## Tuning the mean nearest-neighbour distance of ScInGeSe4 (I-4m2) by strain along [001] under uniaxial stress

This search finds the strain along [001] under uniaxial stress for which ScInGeSe4 (I-4m2) reaches a mean nearest-neighbour distance of 2.681 Å, with a tolerance of 0.002 Å. Runs use PBEsol in GPAW. Only the following settings are available for runs: -3, -2, -1 and 0 %.

The search begins at 0 %, with a result of 2.694 Å. Stretching a crystal usually moves its atoms apart. As the value is too high, -2 % is the next setting to try. It gives 2.663 Å. A straight-line estimate gives about -0.8 %. The nearest setting, -1 %, yields 2.680 Å. This is close enough to 2.681 Å. The search is complete.

The following table summarizes each run in the sequence in which it was carried out.

```
strain (%)  mean nearest-neighbour distance (Å)
0                                         2.694
-2                                        2.663
-1                                        2.680
```